NbSi2C3 (P3m1): finding the right biaxial strain in the (11-20) plane for a target density

We want the density of NbSi2C3 (P3m1) at 4.642 g/cm³, within 0.010 g/cm³, and need the biaxial strain in the (11-20) plane that gets us there. Method: LDA, program: VASP. The available settings are limited to -3.6, -2.4, -1.2 and 0 %, and the answer must be sought among these.

First run at 0 %: 4.492 g/cm³.

The value so far is too low. Since stretching a crystal usually lowers its density, the next run uses -1.2 %, which gives 4.570 g/cm³.

A straight line through the last two runs hits the target at about -2.3 %. The nearest available setting is -2.4 %, which gives 4.645 g/cm³.

That is within the tolerance, so the search stops here after three runs.